For Si2C3 (I-4m2), the strain along [001] under uniaxial stress is varied until the mean nearest-neighbour distance comes to 1.8145 Å within 0.0008 Å. Runs use VASP with LAK. Each run must use one of the following settings: -2.4, -1.2, 0, +1.2 and +2.4 %.

Starting at 0 %, the result is 1.8218 Å.

With the value too high, the search moves toward −2.4 % because stretching a crystal usually moves its atoms apart. That run gives 1.8147 Å.

This is within the tolerance, so the search ends.